The aim is to identify, among 9 films with (110) faces, a crystal whose ionisation energy is 5.77 eV within 0.20 eV. Candidates are calculated sequentially with HSE06, using VASP 6.6.1.

The table below lists the band gap of each candidate, taken from earlier calculations.

| candidate | crystal structure | film | band gap (eV) |
|---|---|---|---|
| Mg2V2O7(110) | C2/m | 15.1 Å | 4.408 |
| AlInP2(110) | I-42d | 6.0 Å | 1.404 |
| Ba4P2O(110) | Cmce | 16.2 Å | 1.497 |
| MgZnTe2(110) | I-42d | 20.0 Å | 2.838 |
| ZnBeTe2(110) | I-42d | 6.2 Å | 2.264 |
| HgZnTe2(110) | I-42d | 13.4 Å | 1.599 |
| Mg3BN3(110) | P4/mmm | 6.5 Å | 1.640 |
| Sr2MgSb2(110) | Cmc2_1 | 9.2 Å | 1.218 |
| Bi2SeO6(110) | Ccce | 10.7 Å | 4.113 |

For films with (110) faces, earlier results indicate that the ionisation energy is mostly higher where the band gap is larger. This trend is used to select the next candidate.

The first calculation, for Mg3BN3(110), gives 4.45 eV.

With the value too low, the next choice is ZnBeTe2(110), whose band gap of 2.264 eV is larger. The calculation gives 5.89 eV.

This lies within the tolerance, which identifies this crystal as the one sought.